**Y6ScInN8 (C2/m): the shear strain between [001] and [010] that gives a chosen mean nearest-neighbour distance**

Search over shear strain between [001] and [010] for Y6ScInN8 (C2/m). Target mean nearest-neighbour distance: 2.3605 Å within 0.0020 Å. Each run is a PBE calculation in VASP 6.6.1. The choice is limited to 0, +1.8, +3.6 and +5.4 %. Runs at other settings are not possible.

Run 1, at 0 %: 2.3917 Å. Run one was at an extreme setting. The value was above the target. Only one direction is left to search. +1.8 % was tried next. Result: 2.3823 Å. By a straight line through the last two results, the target lies near +6.0 %. +5.4 % is the closest setting available. It yields 2.3601 Å. This is close enough. The search is complete after three runs.